The goal is a mean nearest-neighbour distance of 2.476 Å for TiPdGe (P-62m), give or take 0.004 Å. The question is what share of Pd replaced by Co gets there. We use SevenNet-0 calculations in SevenNet 0.13.0 to find out. Runs were possible at a fixed set of settings only. These were 0, 33.3, 66.7 and 100 %.

The first run is at 100 %. It gives 2.464 Å.

With 33.3 %, the value is 2.492 Å. This setting comes next because the first run, at one end of the range, gave a value that was too low. Only one side was left to try.

A linear estimate from the last two results points to about 71 %. We run the closest setting, 66.7 %, and get 2.474 Å.

The target is reached, and the search ends after three runs.

Below is a list of every run, from first to last.

```
share replaced (%),mean nearest-neighbour distance (Å)
100,2.464
33.3,2.492
66.7,2.474
```